### Search over pressure for a chosen volume per atom in AgAu4Pd (P-6m2)

This section records a search for the pressure that brings the volume per atom of AgAu4Pd (P-6m2) to 16.7 Å³, with a tolerance of 0.1 Å³. All runs use PBEsol in GPAW 26.7.0. Calculations are available only at the following settings: 0, 3, 6, 9 and 12 GPa.

The search begins at 0 GPa, which gives 17.0 Å³.

The next run uses 3 GPa and gives 16.7 Å³. This choice follows from the value so far being too high, since pressure lowers the volume per atom. This value is acceptable, being within the tolerance, and the search concludes with two runs in all.